Tuning the maximum atomic spin moment of MnCoGe (P6_3/mmc) by biaxial strain in the (0001) plane

The biaxial strain in the (0001) plane giving MnCoGe (P6_3/mmc) a maximum atomic spin moment of 2.253 μB (within 0.010 μB) is sought. Each run uses PBEsol in GPAW 26.7.0. Runs are available only at -2, -1, 0, +1 and +2 %.

The first calculation, at 0 %, gives 2.364 μB. Too high. One run does not show the direction, so a second run at −2 %: 2.256 μB. That meets the tolerance. No further runs needed.